Finding the biaxial strain in the (0001) plane that gives BN (wurtzite) a set minimum direct gap

We calculate the minimum direct gap of BN (wurtzite) with PBE in GPAW at several values of the biaxial strain in the (0001) plane until it equals 8.00 eV within 0.02 eV. Runs are possible only at -0.75, 0, +0.75 and +1.5 %.

At 0 %: 8.25 eV. This is too high. To find the direction, a second run at +0.75 % gives 8.14 eV.

A straight line through the last two runs reaches the target near +1.70 %. The nearest available setting, +1.5 %, gives 8.01 eV. The target of 8.00 eV is met within the tolerance, and the search stops here.